## Tuning the band gap of Ga2In6Se5S3 (P3m1) by strain along [1-100] under uniaxial stress

The question here concerns Ga2In6Se5S3 (P3m1): for what strain along [1-100] under uniaxial stress is its band gap equal to 0.64 eV, within 0.02 eV? I address it with PBE+D3(BJ), as implemented in VASP. The available data are limited to the settings -3, -1.5, 0, +1.5 and +3 %.

The run at 0 %, with which I began, gives 0.46 eV. This is too low. Since one run does not tell me in which direction to move, I made a second run at -1.5 %, which gives 0.55 eV. A straight line through the last two runs reaches the target at about -3.0 %. The nearest available setting is -3 %, and there I obtain 0.63 eV. This lies within the tolerance of the target, so I end the search here, after three runs.